The question addressed is which biaxial strain in its plane brings the mean nearest-neighbour distance of TiMo3Se2S6 (single layer) to 2.455 Å, within 0.002 Å. Answers are obtained from GFN1-xTB calculations carried out in tblite. Calculations are available only at the following settings: 0, +1, +2 and +3 %.

The initial setting is 0 %. This gives 2.434 Å. So far the value is too low. It is known that stretching a crystal usually moves its atoms apart. The search therefore moves to +2 %, and the result is 2.454 Å. This value satisfies the tolerance, and the search therefore ends.